Finding the share of Zn replaced by Cd that gives ZnS (P6_3mc) a target band gap

The study seeks the share of Zn replaced by Cd at which ZnS (P6_3mc) has a band gap of 1.164 eV, within 0.030 eV. We run PBEsol in VASP 6.6.1 to find it. Runs are available at 0, 37.5, 62.5, 87.5 and 100 % and at no other setting.

The search begins at 62.5 %, which gives 1.257 eV. This is too high, and one run does not show which way to go, so we try 37.5 % next. It gives 1.522 eV. This step goes in the wrong direction. We switch to 87.5 %, on the opposite side, and obtain 1.090 eV. No available setting meets the tolerance. The neighbouring settings 62.5 % and 87.5 % bracket the target of 1.164 eV, yet both miss it. Of the two, 87.5 % comes closest at 1.090 eV. Linear interpolation places the target at about 76 %.